Goal: find the biaxial strain in the (010) plane that brings the minimum direct gap of LaScAl2O6 (Imm2) to 3.57 eV, give or take 0.01 eV. Method: PBEsol, code: SIESTA 5.4.2. Runs are possible only at 0, +1.5, +3 and +4.5 %.

A first calculation at 0 % yields 3.70 eV.

Because the first run already used an extreme setting and its value was too high, the search can only move in one direction. We tried +3 % next, which gives 3.56 eV. That is close enough to 3.57 eV to count, so the search ends after two runs.